Target: mean nearest-neighbour distance of HfRh3 (Cu3Au type) equal to 2.753 Å (tolerance 0.002 Å). Varied: pressure. Method: PET-MAD-S 1.6, UPET 0.3.1. Calculations are available only at 0, 4, 8 and 12 GPa.

Starting value: 2.769 Å at 0 GPa. The current value is too high. Since pressure usually brings the atoms closer together, the next setting is 8 GPa, which gives 2.737 Å. A linear estimate based on the last two runs gives 4.0 GPa. The closest available setting is 4 GPa. It yields 2.752 Å. The result matches 2.753 Å within the tolerance. The search ends after three runs.

The following table lists every run described above, in order of execution.

```json
[
  {"pressure (GPa)": 0, "mean nearest-neighbour distance (Å)": 2.769},
  {"pressure (GPa)": 8, "mean nearest-neighbour distance (Å)": 2.737},
  {"pressure (GPa)": 4, "mean nearest-neighbour distance (Å)": 2.752}
]
```